Target: a density of 10.151 g/cm³, within 0.400 g/cm³, among 16 crystals that contain copper. Method: EAM in LAMMPS, one candidate per run. For every candidate, the mean atomic mass is known in advance:

| candidate | mean atomic mass (u) |
|---|---|
| AlCu (Imma) | 45.26 |
| Cu2Au (I4/mmm) | 108.02 |
| Al2Cu (Immm) | 39.17 |
| AlCu2Ag (F-43m) | 65.49 |
| CuPt3 (Cu3Au type) | 162.20 |
| FeCoNiCu (Pmn2_1) | 59.25 |
| TiAl2Cu (R3m) | 41.34 |
| Al6NiCuPt2 (P3m1) | 67.43 |
| Al2Cu4Pt (R3m) | 71.89 |
| Cu2AgPt (P2/m) | 107.51 |
| Co2NiCu (P-6m2) | 60.03 |
| AlNiCu3 (Cm) | 55.26 |
| Fe3CoCuPd (Amm2) | 66.07 |
| TiTaCu2 (Heusler) | 88.98 |
| Al3Cu (I4/mmm) | 36.12 |
| Cu3Ag2Pt (Cm) | 100.24 |

A guide for the search comes from earlier results for crystals that contain copper. Within this group, a higher mean atomic mass mostly goes with a higher density.

1. The first candidate is AlNiCu3, with a density of 7.294 g/cm³.
2. The value is too low, so the search turns to a higher mean atomic mass: Al2Cu4Pt, at 71.89 u, gives 8.880 g/cm³.
3. The straight line through the two latest results reaches the target at a mean atomic mass near 85.22 u, so TiTaCu2, at 88.98 u the nearest remaining choice, is calculated next. It gives 10.223 g/cm³.

The deviation is within the tolerance. The crystal sought has therefore been found after three runs.